Task: find the biaxial strain in the (001) plane at which YSc2In2N5 (Imm2) has a band gap of 1.220 eV (tolerance 0.002 eV). Method: PBEsol, in VASP 6.6.1. Only the settings -0.8, 0, +0.8 and +1.6 % are available for calculation.

First result, at 0 %, is 1.170 eV. The result falls short of the target. To find the direction, a second run is made at +0.8 %, giving 1.219 eV. That meets the target of 1.220 eV within the tolerance, so no further run is needed.